## Searching crystals of space group Cmme for a target transverse speed of sound

The question is which of 9 crystals of space group Cmme has a transverse speed of sound of 3.97 km/s, within 0.09 km/s. The transverse speed of sound is calculated with PET-MAD-S 1.6 in UPET 0.3.1, one candidate at a time. For each candidate, the volume per atom is known from earlier calculations and appears in the following table.

```
candidate  volume per atom (Å³)
VMoGe4                    14.67
SnBi2Se4                  29.28
WMoSi4                    13.30
NbMo                      16.89
ZrAl4Cu                   17.23
Al4CuW                    16.11
TaWMo4                    16.13
TiAl4Cu                   15.97
WSiGe                     14.20
```

Among crystals of space group Cmme, a larger volume per atom mostly goes with a lower transverse speed of sound, according to earlier results. The search uses this trend to pick the next candidate.

The search opens with NbMo, at 2.51 km/s. This is too low, so a crystal with a smaller volume per atom is next: WMoSi4, with 13.30 Å³. It gives 4.65 km/s. A linear estimate from the last two results places the target near a volume per atom of 14.44 Å³. The closest remaining candidate is VMoGe4 (14.67 Å³), which yields 4.01 km/s. This is the crystal that matches 3.97 km/s, found after three runs.